At which biaxial strain in the (0001) plane does the volume per atom of Si3N4 (P6_3/m) reach 10.39 Å³, within 0.03 Å³? We answer this with PBE calculations in VASP 6.6.1. Only the settings -1.5, -0.75, 0, +0.75 and +1.5 % are admissible for the calculations.

A first calculation at +0.75 % returns 10.75 Å³. 0 % is chosen next because the value is too high and stretching a crystal usually gives it more volume. This run gives 10.62 Å³. The last two results, joined by a straight line, meet the target at roughly -1.33 %. At -1.5 %, the nearest setting, the calculation yields 10.37 Å³. The result is close enough to the target of 10.39 Å³, so no further runs are needed.